## Tuning the mean nearest-neighbour distance of LiCl (rock salt) by thickness of a film with (110) faces

The aim is to find the thickness of a film with (110) faces that gives LiCl (rock salt) a mean nearest-neighbour distance of 2.2982 Å, to within 0.0100 Å. Runs with PBE in VASP settle the question. Runs are available only at the following settings: 3.6, 9.1, 14.6 and 20 Å.

Starting at 20 Å, the calculation gives 2.4896 Å. A first run at the edge of the range gave too high a value. There is nothing further out to try, so the search moves inward to 9.1 Å, which yields 2.4500 Å.

Going the same way a bit further, the run at 3.6 Å gives 2.2937 Å. That falls within the tolerance, which completes the search in three runs.